**HfSi2O6 (C2): locating the biaxial strain in the (001) plane that yields a chosen band gap**

Using PBE in CP2K, runs on HfSi2O6 (C2) are made at several values of biaxial strain in the (001) plane until the band gap comes to 4.960 eV, within 0.005 eV. Only the settings -0.8, 0, +0.8 and +1.6 % were available for the calculations.

Starting at 0 %, the calculation yielded 5.027 eV. The value exceeds the target, and one run alone does not indicate the direction. A second run at +1.6 % gave 4.959 eV.

This result falls within the accepted tolerance around the target of 4.960 eV. No further setting was tested. Exactly 4.960 eV would correspond to approximately +1.576 %, by interpolation between the runs.